Task: among 12 crystals of four elements, locate one whose band gap lies within 0.100 eV of 0.667 eV. Each candidate gets its own LDA calculation in ABINIT 10.8.3. Before these calculations, another method, PBEsol, relaxes the crystal structures. Each candidate comes with a known mean atomic mass, as follows:

```
candidate,structure,mean atomic mass (u)
Mg2HfTiO6,Fm-3m,37
Zr2TiNbSi4,Pmm2,54
ZrHfMoN3,Imm2,68
Ba2TiPbO6,Fm-3m,63
ScCuTeS,Pmm2,67
HfTiPb2O6,P4/mmm,74
CaYAsS,P4/mmm,59
Na3Sc2InS6,C2/m,39
Rb3TaNb2O9,Cm,51
Li2TiSiO5,P4/nmm,19
LiZnPS4,I-4,33
Ti2Ni2SiGe,P-4m2,52
```

Among crystals of four elements, a higher mean atomic mass mostly goes with a smaller band gap, according to earlier results. The search uses this to pick candidates. We start with Zr2TiNbSi4 and get 0.000 eV. Below target, so a lower mean atomic mass is next: Rb3TaNb2O9 (51 u) gives 2.213 eV. The result lies above the target. Next is Ti2Ni2SiGe, whose mean atomic mass is higher (52 u), and it yields 0.731 eV. The result meets the target of 0.667 eV, so this crystal is the answer.